The exercise asked at which biaxial strain in the (001) plane the band gap of Ba2YInSe5 (Cmc2_1) reached 1.54 eV, within 0.02 eV. Calculations with r2SCAN in VASP 6.6.1 were used to answer it. The available settings were 0, +1.5, +3 and +4.5 %, and no calculations were made between or beyond them.

Starting at 0 %, we found 1.62 eV. With the first run at the end of the available range and its result too high, every remaining candidate lay on one side. We took +1.5 % next and obtained 1.55 eV. With the result inside the tolerance around the target of 1.54 eV, the search finished after two runs.